## Which pressure brings the mean nearest-neighbour distance of La2BeSb2Te (P-6m2) to a set value?

You vary the pressure for La2BeSb2Te (P-6m2) until its mean nearest-neighbour distance comes to 2.6979 Å within 0.0050 Å. The calculations run in VASP with rev-vdW-DF2. For this task, you pick your runs from 0, 1.5, 3 and 6 GPa and from nothing else.

At 0 GPa, the first calculation yields 2.7557 Å. So far the result is too high. We know that pressure usually brings the atoms closer together. This tells us which side to search, and the next run uses 1.5 GPa, which gives 2.7263 Å.

Drawing a straight line through the last two results puts the target near 2.9 GPa. The run at 3 GPa, the nearest setting, gives 2.7014 Å. This lies within the tolerance, so the search stops.